Which biaxial strain in the (0001) plane gives WS2 (P6_3/mmc) a band gap of 1.272 eV? We accept results within 0.004 eV. The calculations use ABINIT 10.8.3 with G0W0@LDA. The atomic positions and cells had been relaxed with PBE+D3(BJ) before these runs. The choice is limited to -2, -1, 0, +1 and +2 %. A run at a setting in between is not possible.

Our first calculation is at 0 %. It yields 1.249 eV.

We are below the target. To find the direction, we also run at +2 %. This gives 1.218 eV.

The result moved further from the target. A run on the other side, at −1 %, gives 1.274 eV.

The value matches 1.272 eV within the tolerance, and no further run is needed.